Al4GaP5 (R3m): finding the biaxial strain in the (0001) plane that gives the wanted density

The task: find the biaxial strain in the (0001) plane at which Al4GaP5 (R3m) has a density of 2.62 g/cm³, within 0.01 g/cm³. We use PBEsol in VASP for each run. The calculations can be done at 0, +1, +2 and +3 %. No other settings are available.

First run: at 0 %, we get 2.71 g/cm³. The last value was too high. Since stretching a crystal usually lowers its density, the right move is toward +1 %. The result there is 2.67 g/cm³. A straight line through the last two points meets the target at roughly +2.2 %. So we try +2 % next. The result is 2.63 g/cm³. That falls within the tolerance. We are done after three runs.